## Selecting from crystals that contain zinc by band gap

We searched 14 crystals that contain zinc for one with a band gap of 2.19 eV, within 0.09 eV. Each candidate was calculated in turn with MS2 in VASP. Before these calculations, the structures were relaxed with PBE. The known mean atomic mass of every candidate is listed below.

```
candidate,structure,mean atomic mass (u)
MgZn2CdO4,Amm2,41.4
ZnS,zinc blende,48.7
ZnGeO3,R-3,37.2
Zn2GeSnO6,R3,41.8
MgZnCd2Te4,Cm,103.1
Mg2Zn5CdSe8,R3m,70.0
Zn3Te2Se,P-3m1,88.4
Zn2SeS,P-4m2,60.4
MgZn5Cd2S8,P3m1,52.0
Zn4PtTe4Se,P4mm,104.6
ZnTe,zinc blende,96.5
ZnPbSeS,Pmm2,95.9
Cu2ZnSnSe4,I-42m,78.4
Zn4Te3O,P-43m,82.5
```

For crystals that contain zinc, earlier results show that the band gap is mostly smaller where the mean atomic mass is higher. The search made use of this.

For Zn4Te3O, the first candidate, the band gap is 0.00 eV. The result falls short of the target. ZnGeO3, with its lower mean atomic mass of 37.2 u, gives 2.24 eV. It is therefore the crystal we were looking for. The search took two runs.